I ran DSH in VASP to find the shear strain between [11-20] and [1-100] at which CdTe (wurtzite) reaches a band gap of 1.646 eV. The tolerance was 0.004 eV. The crystal structures had been relaxed beforehand with HSE06, a different method from the one used here. At the moment the only settings I can compute are 0, +1.2, +2.4 and +3.6 %.

The first run, at 0 %, gives 1.696 eV.

My first run sat at the very end of the available settings. Its value came out too high. So the search can only move in one direction. I ran +1.2 % next. The result is 1.672 eV.

A straight line through the last two runs reaches the target at about +2.5 %. The nearest available setting is +2.4 %, which gives 1.647 eV.

That result meets the target within the tolerance. No further runs are needed.

The table below lists every run in the order it was done.

| strain (%) | band gap (eV) |
|---|---|
| 0 | 1.696 |
| 1.2 | 1.672 |
| 2.4 | 1.647 |